**Matching a wanted density among crystals of space group Cm that contain antimony**

Can one of 9 crystals of space group Cm that contain antimony reach a density of 5.314 g/cm³? A match within 0.030 g/cm³ counts. We test candidates one after another with r2SCAN, run in VASP.

For each candidate, the table shows its known mean atomic mass.

| candidate | mean atomic mass (u) |
|---|---|
| Al5SbAs3P | 51 |
| WMoSb2P2 | 98 |
| Ba4Y2ScSbSe10 | 94 |
| AlGaIn3Sb5 | 105 |
| Ge3Sb2Te3Se3 | 98 |
| Al2In4Sb3N3 | 77 |
| In6SbAs2P3 | 88 |
| AlIn3SbAsP2 | 79 |
| AlGa4InSb6 | 96 |

Earlier results give a useful hint, at least for crystals of space group Cm that contain antimony. The mean atomic masses and densities mostly move together. So a candidate with a higher mean atomic mass likely has a higher density.

The search begins with In6SbAs2P3. The calculation gives 5.190 g/cm³. To bring the value up, we need a higher mean atomic mass. Ba4Y2ScSbSe10 has 94 u and gives 5.122 g/cm³. This goes the wrong way. Ba4Y2ScSbSe10 did not follow the trend, which shows that the mean atomic mass alone does not decide. We continue. To bring the value up, we need a higher mean atomic mass. AlGa4InSb6 has 96 u and gives 5.311 g/cm³. That matches the target of 5.314 g/cm³. The search ends here, after three runs.